CaSnB2O6 (R-3): finding the pressure that gives a target mean nearest-neighbour distance

To find the pressure at which CaSnB2O6 (R-3) has a mean nearest-neighbour distance of 1.543 Å, within 0.001 Å, a series of PBEsol calculations was run in VASP. Only the settings 0, 3, 6 and 12 GPa were available for the runs.

The search begins at 6 GPa, with a result of 1.536 Å.

At this point the result is too low. It is known that pressure usually brings the atoms closer together. This points the search toward 0 GPa, where the value is 1.549 Å.

From the last two runs, a linear estimate puts the target at about 2.8 GPa. The closest setting available is 3 GPa, and there the result is 1.542 Å.

That value is close enough to the target of 1.543 Å, and no further runs are needed.